We search 14 films that contain arsenic for an ionisation energy of 4.65 eV, allowing 0.05 eV. The candidates are calculated one after another with PBE+D4, using CP2K. All crystal structures had first been relaxed with PBE, and the calculations start from these.

Earlier calculations give the band gap of each candidate, as listed in the table below.

```
candidate            crystal structure                     film  band gap (eV)
In2SbAs(100)                    Pmn2_1                    9.1 Å            0.8
Ga2InAsP2(100)                    Imm2                    8.1 Å            1.3
Al9SbAs2N6(100)                      –  10 Å, Sb at the surface            1.3
Al5As3P2(11-20)                    R3m                    4.0 Å            2.1
GaCuAsCl(010)                       Cc                    7.9 Å            1.2
AlGa3SbAs3(11-20)                 P3m1                    8.3 Å            1.2
Al8BiSbAs4P2(11-20)                  –   8 Å, Bi at the surface            0.9
Ga5As2P3(100)                    I-4m2                    4.0 Å            1.8
Al2InAs2P(100)                    Imm2                    6.1 Å            0.5
CdAs(001)                         Pbca                   12.2 Å            0.4
GaCuAsBr(11-20)                    R3m                    6.1 Å            1.0
Al4SbAsP2(010)                      Cm                    4.1 Å            2.0
Sr4As2O(100)                    I4/mmm                    9.7 Å            0.6
GaInAsP(11-20)                     R3m                   10.3 Å            0.9
```

In films that contain arsenic, as earlier results show, the ionisation energy is mostly higher where the band gap is larger. This points to which candidate to take.

The search starts with Ga2InAsP2(100), which gives 5.19 eV.

To bring the value down, we pick a crystal whose band gap is smaller: Al8BiSbAs4P2(11-20), at 0.9 eV. The result is 5.09 eV.

The result is above the target. We therefore turn to a crystal with a smaller band gap, namely Sr4As2O(100) (0.6 eV), and obtain 2.56 eV.

A straight line through the last two results puts the target at a band gap of about 0.8 eV. Among the remaining candidates, In2SbAs(100) comes nearest, with 0.8 eV, and gives 4.66 eV.

This is the crystal we were looking for, so the search ends here.